This entry tracks a search for the number of layers that brings the electron affinity of ZrSe2 (CdI2 type) to 5.142 eV, within 0.007 eV, using PBE+D3(BJ) calculations in GPAW. Bear in mind that we can only look at 1, 2, 3 and 4 layers, since those are the settings for which runs can be done here.

The search begins at 3 layers, which gives 5.268 eV. The value is above the target. With only one point the direction is not yet known, so we tried 2 layers next and got 5.226 eV. The last step went the right way but not far enough, so the next run is at 1 layer, further on. It gives 5.144 eV. That meets the target within the tolerance, which ends the search after three runs.